The aim is to find which of 13 crystals of space group C222 has an effective hole mass of 0.143 mₑ, within 0.010 mₑ. The effective hole mass is calculated with r2SCAN in VASP, one candidate at a time.

Earlier calculations provide the band gaps below for the candidates.

| candidate | band gap (eV) |
|---|---|
| ZnCd3HgTe4Se | 0.742 |
| AlGa5As6 | 1.189 |
| In3As2P | 0.378 |
| Y2Sc5GaN8 | 0.748 |
| AlGa2In2Sb5 | 0.370 |
| Ga6SbAsP4 | 1.145 |
| Al2GaN3 | 3.827 |
| Y2Sc5InN8 | 0.891 |
| Al6AsP5 | 1.797 |
| AlGa5Sb6 | 0.602 |
| Y2Sc5AlN8 | 0.585 |
| Al5InAs6 | 1.807 |
| Al4GaInAs6 | 1.715 |

The choice is guided by earlier results for crystals of space group C222: where the band gap is larger, the effective hole mass is mostly larger as well.

First, Al5InAs6 is calculated: 0.249 mₑ.

Too high, so we move to a smaller band gap: AlGa5As6, with 1.189 eV, gives 0.145 mₑ.

This is within tolerance of the target, 0.143 mₑ, so this crystal is the one sought. The search took two runs.